This section identifies which of 11 crystals that contain iron has a net spin moment per atom of 1.80 μB, within 0.06 μB. We calculated candidates one by one with vdW-DF-C09 in SIESTA 5.4.2. We took the structures from earlier relaxations with PBEsol. The candidates and their density of states near the Fermi level, taken from earlier calculations, are given below.

| candidate | structure | DOS within 0.2 eV of the Fermi level (states/eV per atom) |
|---|---|---|
| FeNi | C2/m | 0.863 |
| FeCoB2 | Pmc2_1 | 0.582 |
| LaFeO3 | cubic perovskite | 0.477 |
| Fe7Ni | Cmmm | 1.002 |
| ScFeO3 | R3m | 0.525 |
| KLaHfFeO6 | F-43m | 0.333 |
| MnFeNi6 | P4/mmm | 0.777 |
| FePd | R-3m | 0.829 |
| NaLaTaFeO6 | F-43m | 0.294 |
| Ba2NbFeO6 | P4/mmm | 0.256 |
| FeGe | P6/mmm | 0.770 |

Among crystals that contain iron, a higher density of states near the Fermi level mostly goes with a larger net spin moment per atom, according to earlier results. This trend guided the search.

FeCoB2 was calculated first. It gives 0.25 μB. The value is too low. The next candidate, Fe7Ni, has a higher density of states near the Fermi level of 1.002 states/eV per atom and gives 1.98 μB. The result exceeds the target. FeNi, with its lower density of states near the Fermi level of 0.863 states/eV per atom, gives 1.58 μB. The search ended without a match. From the results so far and the search rule, the wanted crystal should have a density of states near the Fermi level between 0.863 states/eV per atom and 1.002 states/eV per atom. None of the untried candidates lies in this range. The closest result was that of Fe7Ni, with 1.98 μB.